**Minimum direct gap across crystals of 5 elements**

I used HSE06@PBE in GPAW to find which of 11 crystals of 5 elements reaches a minimum direct gap of 1.599 eV. The tolerance was 0.200 eV, and each run covered one candidate. The structures were not relaxed with the method used here. That step was done with PBEsol. The mean atomic mass is already known for each candidate. Here it is:

```
candidate      structure  mean atomic mass (u)
MgCdGeSnO6            R3                  42.4
Al2GaIn3As3P3         Cm                  65.5
KY3TeSeS3            P-6                  67.6
BaZrHfPbO6           I-4                  71.0
HfSiGeSnO8          Imm2                  43.8
KPH2SO3               Cm                  19.0
BaSrZrPbO6         F-43m                  61.9
BaNaNbSnO6         F-43m                  46.8
Ca2MgP2H4O10         P-1                  17.4
Rb2BaMgP2O8        P-3m1                  37.3
CdHgSnSe2S2           C2                  93.4
```

I went by a trend seen in earlier results for crystals of 5 elements. Those with a higher mean atomic mass mostly have a smaller minimum direct gap.

The first candidate is KY3TeSeS3. Its minimum direct gap comes out as 1.835 eV.

The value is too high. Next came BaZrHfPbO6, with a higher mean atomic mass of 71.0 u. That gives 5.067 eV.

With BaZrHfPbO6, the rule of thumb failed. Other factors besides mean atomic mass matter here. Since the last result is too high, CdHgSnSe2S2 is chosen next for its higher mean atomic mass of 93.4 u. The calculation gives 1.638 eV.

This is the one. The search among the crystals stops here.